For YAlO3 (P3m1), we look for the biaxial strain in the (0001) plane at which the minimum direct gap equals 3.139 eV within a tolerance of 0.020 eV. The answer is found by running PBE calculations in FLEUR at several settings. The geometries come from an earlier relaxation with PBEsol and were kept as they were for the present calculations. Calculations in this data set can be run only at -1, 0, +1 and +2 %, and no intermediate settings are available.

The search begins at +1 %, where the result is 3.046 eV. The result is too low, but one run cannot show which way the setting should change, so the next calculation is done at +2 %. It gives 2.950 eV. A linear estimate from the last two runs places the target near 0.0 %, so the next run is made at the nearest available setting, 0 %. It yields 3.150 eV. That result lies close enough to the target of 3.139 eV, and no further runs were needed.

For reference, the following table gives each of these runs in the sequence in which they were performed.

```
strain (%)  minimum direct gap (eV)
1                             3.046
2                             2.950
0                             3.150
```